Finding a crystal with a given effective electron mass among crystals that contain hafnium

To find which of 8 crystals that contain hafnium reaches an effective electron mass of 0.68 mₑ within 0.05 mₑ, candidates are calculated in turn with WC in SIESTA 5.4.2. All crystals were first relaxed with PBE, and the calculations were then performed on the relaxed structures.

Previous calculations supply the band gap of all candidates, as shown in the table below.

| candidate | structure | band gap (eV) |
|---|---|---|
| Hf2SiGeO8 | I-4 | 4.249 |
| Hf3TiS8 | P-4m2 | 0.297 |
| Mg2HfTiO6 | Fm-3m | 1.194 |
| Zr2HfSiO8 | I-4 | 3.953 |
| Ba4Hf5PbO15 | P4/mmm | 3.251 |
| Ba4ZrHf2TiO12 | I4mm | 2.560 |
| HfO2 | P2_1/c | 3.837 |
| HfSi3GeSnN8 | Pm | 1.993 |

Among crystals that contain hafnium, a larger band gap has mostly gone together with a larger effective electron mass in earlier results, and the search uses this as a guide.

The first calculation, for Ba4Hf5PbO15, yields an effective electron mass of 1.02 mₑ. Since the last result is too high, HfSi3GeSnN8 is chosen next for its smaller band gap of 1.993 eV. The calculation gives 0.37 mₑ. A straight line through the last two results puts the target at a band gap of about 2.593 eV. Of the crystals left, Ba4ZrHf2TiO12 comes nearest (2.560 eV), and it gives 0.69 mₑ. This crystal meets the requirement, and the search is complete after three runs.